We look for the biaxial strain in its plane that gives TaMoTe4 (single layer) a work function of 4.988 eV, within 0.004 eV, using PBE calculations in Quantum ESPRESSO. The available runs cover 0, +1, +2 and +3 % and nothing in between.

The search opens at 0 %, where the result is 4.968 eV.

With the first run at an extreme setting already falling short, the search can move in one direction only. It continues with +1 % and obtains 4.987 eV.

The value meets the target of 4.988 eV within the tolerance. The search is complete after two runs.